The question addressed was at which pressure the product of resistivity and mean free path of Au (fcc) attains 8.285 ×10⁻¹⁶ Ω m², within 0.010 ×10⁻¹⁶ Ω m². It was answered by TPSS calculations performed with VASP 6.6.1. The accessible settings are restricted to 0, 2, 4 and 8 GPa, and no runs are possible at any other value.

A first calculation was made at 0 GPa, yielding 8.509 ×10⁻¹⁶ Ω m². A value above the target was obtained in the first run, which used a setting at one end of the range. The search is therefore continued on the one remaining side, with 2 GPa. The result is 8.441 ×10⁻¹⁶ Ω m². According to a straight line through the last two runs, the target lies at about 6.6 GPa. The closest setting available, 8 GPa, gave 8.280 ×10⁻¹⁶ Ω m². The tolerance is met, and the search is concluded with three runs in total.